The question here is at which share of As replaced by Sb the density of AlAs (NiAs type) reaches 5.17 g/cm³, to within 0.02 g/cm³. We answer it with MACE-MPA-0 calculations in MACE. The runs are restricted to 0, 33.3, 66.7, 83.3 and 100 %. No other settings can be used.

The first run, at 33.3 %, gives 4.87 g/cm³.

The value is too low, but one run alone does not tell us which way to move. A second run at 0 % gives 4.56 g/cm³.

Drawing a straight line through the last two results puts the target at roughly 66 %. We therefore run at 66.7 %, the closest setting available, and get 5.09 g/cm³.

The linear estimate based on the last two results is about 77 %, so the next run is at 83.3 %, the nearest available setting. It gives 5.16 g/cm³.

This meets the target of 5.17 g/cm³ within the tolerance, so no further runs are needed.